# Finding a crystal with a target effective electron mass among crystals that contain gallium

The question here is which of 10 crystals that contain gallium has an effective electron mass of 0.371 mₑ, within 0.030 mₑ. The effective electron mass was calculated with PBEsol in VASP, for one candidate at a time. For each candidate, the band gap is already known from earlier calculations, as listed below.

```
candidate       structure  band gap (eV)
GaAuSiSe4             I-4          1.065
AlGa4As4P            Imm2          0.897
LiGaSeS              P2/c          0.886
CaGaTlN2               Cm          0.583
LaAl2GaO6              R3          3.914
Al7Ga2InSb6As4         Pm          0.304
GaB4P5                 Cm          0.361
Zn3Al2GaIn3O12         Cm          1.571
LiLa4GaO8            C2/m          2.640
GaTlBi2O6           P-6m2          1.194
```

For crystals that contain gallium, earlier results indicate that the effective electron mass is mostly larger where the band gap is larger. The choice of candidates follows this trend.

1. For the first candidate, GaTlBi2O6, the calculation yields an effective electron mass of 3.287 mₑ.
2. Since the result is too high, we moved to a smaller band gap and calculated GaB4P5 (0.361 eV), obtaining 0.301 mₑ.
3. This is below the target, so we turned to CaGaTlN2, whose band gap of 0.583 eV is larger. Its result is 0.119 mₑ.
4. The rule of thumb fails for CaGaTlN2, whose result lies further from the target. The band gap alone does not determine the outcome, so we proceed with further candidates. Since the result is too low, we moved to a larger band gap and calculated LiGaSeS (0.886 eV), obtaining 0.379 mₑ.

This crystal therefore meets the requirement, and no further candidates need to be calculated.